**Looking for a crystal with a chosen work function among films with (001) faces that contain antimony**

In this part I wanted to find out which of 11 films with (001) faces that contain antimony has a work function of 3.883 eV, within 0.040 eV. I calculated the work function for one candidate at a time with PBEsol in the unnamed code.

The table below lists the mean nearest-neighbour distance of each candidate, taken from earlier calculations.

```
candidate       crystal structure                     film  mean nearest-neighbour distance (Å)
InAu3Sb2(001)              I4/mmm                    8.6 Å                                2.740
Th2SnSb(001)                    –  13 Å, Sn at the surface                                3.119
PtSbAs(001)                 P2_13                   15.6 Å                                2.521
RhSb2(001)                 P2_1/c                    9.0 Å                                2.555
FeSbTe(001)                P2_1/c                    5.9 Å                                2.538
NiSbS(001)                  P2_13                   11.7 Å                                2.352
NiSbSe(001)                 P2_13                    6.0 Å                                2.405
InAu3BiSb(001)             P2_1/m                    8.8 Å                                2.707
AuSnSb(001)                 P2_13                   10.0 Å                                2.692
ThSb(001)               rock salt                   15.7 Å                                3.098
Th2BiSb(001)                    –  13 Å, Bi at the surface                                3.137
```

I chose the next candidate based on earlier results for films with (001) faces that contain antimony, where a larger mean nearest-neighbour distance usually comes with a smaller work function. I started with NiSbS(001), which gave 4.702 eV. The value was too high. I therefore picked ThSb(001), with a larger mean nearest-neighbour distance of 3.098 Å, and got 3.529 eV. Since the result was below the target, I moved to a smaller mean nearest-neighbour distance and tried InAu3Sb2(001) (2.740 Å), which gave 4.634 eV. In the end, the search gave no crystal in the range I needed. My results and the search rule placed the wanted mean nearest-neighbour distance between 2.740 Å and 3.098 Å, and none of the candidates still open to me has a value there. The nearest result I obtained belongs to ThSb(001), with 3.529 eV.